For GaIn3Se3S (single layer), the task is to tune the biaxial strain in its plane until the film height is 5.313 Å, within 0.007 Å. Each setting is calculated with PET-MAD-S 1.6 in UPET. The calculations can be done at -1.5, -0.75, 0, +0.75 and +1.5 % and at no other settings.

A first run at 0 % yields 5.385 Å.

The value is above the target. With only one point we cannot yet see the direction, so the next run was at +0.75 %, giving 5.350 Å.

Taking a straight line through the last two runs, we expect the target near +1.54 %. The run at +1.5 %, the nearest setting available, gives 5.316 Å.

This lies close enough to the target value of 5.313 Å, so no further runs are needed.

The following table gives every run from this report, listed in the order in which it was done.

```
strain (%)  height (Å)
0                5.385
0.75             5.350
1.5              5.316
```